**The density of crystals of space group P4/mmm: a targeted screening**

The task is to find, among 16 crystals of space group P4/mmm, a crystal with a density of 8.62 g/cm³ to within 0.30 g/cm³. Each candidate is calculated in turn with PBE in the unnamed plane-wave code. The following table collects the mean atomic mass, which is known in advance for all candidates.

```
candidate,mean atomic mass (u)
AlH2,10
MoSi5,39
NiPt,127
Al2W2O,88
YNbTl,129
TaH5,31
Na2H,16
TiCl2F,34
Bi2TeO3,99
AgPdS2,70
Na7Ta,43
CaScB2,27
Pd3Bi2Br,136
GdIrF,123
Zr3SnSe,94
Mo5Si2,77
```

For crystals of space group P4/mmm, earlier results indicate that the density is mostly higher where the mean atomic mass is higher, and the search made use of this.

The first calculation, for TiCl2F, yields 2.35 g/cm³. The value falls short of the target, so the next candidate has a higher mean atomic mass. This is Bi2TeO3, with 99 u, and it gives 8.45 g/cm³. That places it within the tolerance, and the search concludes after two runs.